# Finding the pressure that gives LiBS2 (R3m) the required lattice parameter a

The question is at which pressure the lattice parameter a of LiBS2 (R3m) reaches 3.2624 Å, within 0.0060 Å. We answer it with SevenNet-l3i5 calculations in SevenNet 0.13.0. Only the settings 0, 2, 4, 6 and 8 GPa can be used here, so any value in between has to be judged from these runs.

Run 1 is at 4 GPa and yields 3.2440 Å. At this point the result is too low. It is known that pressure usually shortens the lattice parameters. Following that, the next run uses 0 GPa, and the value there is 3.3085 Å. A straight line through the last two runs reaches the target at about 2.9 GPa. The nearest available setting is 2 GPa, which gives 3.2740 Å. The target of 3.2624 Å is bracketed by 2 GPa and 4 GPa, two neighbouring settings, and no available setting hits it within the tolerance. We report 2 GPa as the closest, at 3.2740 Å. Drawing a straight line between the two results gives a crossing at about 2.8 GPa.